We search 8 films that contain sulfur for one with an electron affinity of 2.773 eV to within 0.070 eV, running RPBE calculations in SIESTA one candidate at a time. All calculations start from structures relaxed earlier with PBEsol. The table below lists the band gap for every candidate, taken from earlier calculations.

```
candidate         crystal structure    film  band gap (eV)
ReMoTe2S2(110)                 Imm2  10.0 Å          0.199
PbSO3(010)                   P2_1/m  10.6 Å          3.212
HfSnS4(100)                    P2_1  12.4 Å          0.601
AgPS3(010)                     C2/m   6.7 Å          1.913
MgCd3Se3S(11-20)                R3m   6.4 Å          2.132
MgZn3S4(11-20)                 P3m1   5.7 Å          3.412
Cd3Se2S(11-20)                P-3m1   7.9 Å          0.791
ZnHgSeS(11-20)                 P3m1  10.1 Å          1.412
```

In earlier results for films that contain sulfur, band gap and electron affinity mostly move in opposite directions: a larger band gap tends to mean a smaller electron affinity.

We start with HfSnS4(100), whose electron affinity comes out as 5.734 eV.

We need to come down, so we try a larger band gap: MgZn3S4(11-20) at 3.412 eV, which gives 2.725 eV.

With this result within the tolerance, we have found our crystal after two runs in total.